## Matching a desired effective hole mass within a set of crystals of 5 elements

Which of 10 crystals of 5 elements reaches an effective hole mass of 0.82 mₑ, within 0.08 mₑ? To answer this, I computed the effective hole mass of one candidate at a time with PBEsol in VASP. Earlier calculations provide the minimum direct gap for each of the candidates. These values are collected in the table below.

```
candidate	minimum direct gap (eV)
YAl2Ga4InN8 (Pm)	1.458
YMgGaSnN4 (Pm)	0.879
ZrTiSnPb3O9 (Cm)	2.831
TiZnCu2Se2S2 (Fmm2)	0.605
BaSrWMoO8 (I-4)	3.964
Zr2Hf4SiGeO16 (P-4m2)	3.870
Zr2HfSnSe2O6 (Fmm2)	1.585
MgAl2Ga2CdO8 (Imm2)	2.792
KBe2BCl2O3 (R32)	5.704
CaYScTe2Se2 (P2/m)	0.496
```

Among crystals of 5 elements, a larger minimum direct gap has in earlier calculations mostly gone together with a larger effective hole mass, and I relied on this to choose the next candidate.

The search opened with MgAl2Ga2CdO8, which yielded 2.71 mₑ. This is too high, so I turned to a crystal with a smaller minimum direct gap: CaYScTe2Se2, whose minimum direct gap is 0.496 eV. It gave 0.26 mₑ. A linear estimate from the last two results places the target near a minimum direct gap of 1.021 eV. The nearest remaining candidate is YMgGaSnN4, with 0.879 eV, which gave 2.40 mₑ. Drawing a straight line through the two most recent points, I expect the target at a minimum direct gap of roughly 0.596 eV. I therefore calculated TiZnCu2Se2S2, whose minimum direct gap of 0.605 eV is the closest left, and obtained 0.80 mₑ. With this result inside the tolerance, I identified this crystal as the one sought.